# Setting the volume per atom of Mg4Te2SeS (Pm) by varying the share of Mg replaced by Zn

We search for the share of Mg replaced by Zn that sets the volume per atom of Mg4Te2SeS (Pm) to 28.412 Å³ within 0.200 Å³. Each run uses PET-OMat-S in UPET 0.3.1. Calculations are available only at 0, 25, 50, 75 and 100 %.

We begin with 0 %, which gives 29.359 Å³.

The opening run, at an extreme setting, returns too high a value. This leaves settings on one side only. With 50 %, the result is 27.445 Å³.

We draw a straight line through the last two results. It reaches the target at about 25 %. At 25 %, the nearest option, we obtain 28.448 Å³.

The search is complete after three runs, as this result lies within the tolerance.